## Determination of the biaxial strain in the (100) plane at which SiO2 (rutile) attains a prescribed minimum direct gap

The task is to find the biaxial strain in the (100) plane at which the minimum direct gap of SiO2 (rutile) reaches 7.65 eV, within 0.05 eV. This is answered by calculations with G0W0@PBE in ABINIT. All calculations use crystal structures that had previously been relaxed with PBEsol. A run may be performed at each of the settings -2, -1, 0, +1 and +2 %, but at no other setting.

The initial calculation at -1 % yields 8.18 eV. The result lies above the target, and one run alone does not indicate the direction of change. A second run at 0 % gives 7.90 eV.

A linear estimate from the last two results places the target at about +0.9 %. The closest setting available, +1 %, gives 7.64 eV. This result is acceptable within the tolerance, which ends the search.